KLaTe2 (R-3m): locating the share of La replaced by Y that yields a chosen density

Using PBEsol in Quantum ESPRESSO 7.5, runs on KLaTe2 (R-3m) are made at several values of share of La replaced by Y until the density comes to 4.70 g/cm³, within 0.01 g/cm³. It should be recorded that runs were possible at 0, 33.3, 66.7 and 100 % and at no other settings.

Starting at 33.3 %, the calculation yielded 4.75 g/cm³. As the value is too high and the direction is not yet known, a second point was calculated at 66.7 %. The result was 4.70 g/cm³. With 4.70 g/cm³ at 66.7 %, the target of 4.70 g/cm³ is met. The search is complete after two runs.